The target is an ionisation energy of 4.65 eV, within 0.05 eV. The candidates are 12 films that contain tellurium. One candidate at a time is calculated with PBE in PySCF. The structures used here come from an earlier relaxation with PBEsol. The band gap of every candidate is known from earlier calculations. It is listed below.

```
candidate,crystal structure,film,band gap (eV)
Cd2TeS(11-20),P3m1,4.3 Å,2.4
Ge2SnTe3(010),Cm,6.4 Å,0.5
Pb3TeSe2(110),I4/mmm,9.3 Å,0.6
InTe(101),I4/mcm,8.1 Å,0.2
BaTe3(100),P-42_1m,11.9 Å,0.9
HgTe(110),zinc blende,6.9 Å,0.9
SnPb2TeSe2(100),Imm2,8.7 Å,0.5
CdHg2Te2S(010),–,"14 Å, S at the surface",0.3
Pb2TeS(11-20),R-3m,8.7 Å,1.1
Zn3TeSe2(10-10),–,"10 Å, Te at the surface",1.2
CdHgTeS(11-20),–,"8 Å, Te at the surface",1.6
Cd3Te2Se(10-10),–,"12 Å, Se at the surface",1.3
```

Earlier results for films that contain tellurium show a trend. Those with a larger band gap mostly have a higher ionisation energy. This guides the choice of candidate.

The calculation for Pb3TeSe2(110) comes first. Its ionisation energy is 4.39 eV. A result that is too low calls for a larger band gap. The candidate BaTe3(100) has 0.9 eV. It yields 4.16 eV. The result for BaTe3(100) moved away from the target. This runs against the rule of thumb. So the band gap is not all that counts. The search goes on. A result that is too low calls for a larger band gap. The candidate Cd3Te2Se(10-10) has 1.3 eV. It yields 5.45 eV. The last two results, joined by a straight line, suggest a band gap of about 1.1 eV. Among those left, Pb2TeS(11-20) (1.1 eV) is closest, and it gives 4.65 eV. The crystal matches the target within the tolerance. No further candidates are needed.